The task: find the number of layers at which MoSeS (P-3m1) has a band gap of 1.20 eV, within 0.05 eV. We calculate with rev-vdW-DF2 in VASP 6.6.1. The calculations start from crystal structures that PBE+D3(BJ) has already relaxed. Runs are available at 1, 2, 3 and 4 layers and at no other setting, so the answer must be one of these.

We begin at 3 layers, which gives 0.70 eV.

The value lies below the target. A single run gives no direction, so we add a second run at 4 layers, which gives 0.66 eV.

The last step goes the wrong way, so we try 2 layers, on the other side. It gives 1.20 eV.

After three runs, 2 layers gives 1.20 eV, which meets the target.

The table below lists every run described above, in the order in which we made them.

| layers | band gap (eV) |
|---|---|
| 3 | 0.70 |
| 4 | 0.66 |
| 2 | 1.20 |